At which biaxial strain in the (10-10) plane does the mean nearest-neighbour distance of Si5SnC6 (P3m1) reach 1.94 Å, within 0.01 Å? I answered this with GFN1-xTB calculations in tblite. Runs are possible at -3.6, -2.4, -1.2 and 0 % and at no other settings.

Starting at -3.6 %, I get 1.90 Å. The result so far is too low. Since stretching a crystal usually moves its atoms apart, I moved to -1.2 %, which gives 1.92 Å. Not far enough yet, so the next run is further along at 0 %, which gives 1.94 Å. This lies within the tolerance, which ends the search after three runs.